**Adjusting the pressure to obtain a given density in SrTiAl2O6 (R32)**

To find the pressure for which the density of SrTiAl2O6 (R32) is 4.599 g/cm³ (within 0.009 g/cm³), I ran a series of MACE-MPA-0 calculations in MACE. Only 0, 1.5, 3 and 6 GPa can be used as settings.

I started at 0 GPa, which gives 4.557 g/cm³.

The value so far is too low. Since pressure raises the density, I moved to 1.5 GPa, which gave 4.604 g/cm³. The value is within the tolerance, so the search was complete after two runs.